## Which of the films with (100) faces has the wanted minimum direct gap

The task is to find, among 15 films with (100) faces, a crystal with a minimum direct gap of 5.666 eV, to within 0.100 eV. Each candidate is calculated separately with PBE in Quantum ESPRESSO. For every candidate, the mean nearest-neighbour distance is already known from earlier calculations. Here they are.

| candidate | crystal structure | film | mean nearest-neighbour distance (Å) |
|---|---|---|---|
| SrAgSeF(100) | P4/nmm | 4.2 Å | 2.527 |
| Sr2ZrTiO6(100) | I4/m | 8.5 Å | 2.060 |
| SrZnPF(100) | P4/nmm | 8.1 Å | 2.397 |
| LiP5(100) | Pna2_1 | 10.5 Å | 2.273 |
| GaAlN2(100) | Pmn2_1 | 4.8 Å | 1.850 |
| TiO2(100) | – | 14 Å, O at the surface | 1.873 |
| CuBiSCl2(100) | Cmcm | 6.0 Å | 2.423 |
| Mg6SiGe2(100) | Immm | 9.1 Å | 2.721 |
| Ga5AsP4(100) | Imm2 | 7.9 Å | 2.369 |
| BaSn2PbO6(100) | I-42m | 5.8 Å | 2.117 |
| SiO2(100) | P4_12_12 | 7.6 Å | 1.628 |
| YNbO4(100) | P2_1 | 5.2 Å | 1.987 |
| TaIrSi2(100) | Pmn2_1 | 4.1 Å | 2.478 |
| SrTiO3(100) | I4/mcm | 11.1 Å | 2.001 |
| LaAlO3(100) | I4/mcm | 10.8 Å | 1.989 |

Earlier results for films with (100) faces show that those with a larger mean nearest-neighbour distance mostly have a smaller minimum direct gap. We use this to guide the choice.

The search opens with Mg6SiGe2(100), whose minimum direct gap turns out to be 0.348 eV. The value is below the target. We therefore choose SiO2(100), which has a smaller mean nearest-neighbour distance of 1.628 Å, and obtain 5.624 eV. This crystal meets the target of 5.666 eV. The search took two runs.